The goal is a shear modulus of 90 GPa, within 3 GPa. The candidates are 9 crystals that contain tin. We compute them one by one using MACE-MPA-0+D3(BJ) in MACE. The table below lists the formation energy for each candidate. These values come from earlier calculations.

| candidate | formation energy (eV/atom) |
|---|---|
| HfSnSe2S2 (Cm) | -1.00 |
| SnSiO4 (I4_1md) | -2.29 |
| HfSnSe2S2 (P2/m) | -0.95 |
| ZrSn3Se8 (P-3m1) | -0.65 |
| Hg2GeSnP4 (I-4) | 0.05 |
| Zn2Sn2As3P (C2) | -0.16 |
| Sr2TiSnO6 (Fm-3m) | -2.94 |
| Si2SnCO8 (Imm2) | -1.92 |
| HfTiSn2S8 (C2/m) | -1.01 |

Among crystals that contain tin, earlier results link the two properties. A higher formation energy mostly comes with a lower shear modulus. That guides the next choice.

We start with HfTiSn2S8. The result is 29 GPa.

We fell short. So we pick Sr2TiSnO6, which has a lower formation energy of -2.94 eV/atom. The result is 98 GPa.

The value is above the target. Next comes a crystal with a higher formation energy: SnSiO4, at -2.29 eV/atom. Its result is 90 GPa.

This meets 90 GPa within the tolerance. So the search has found its crystal.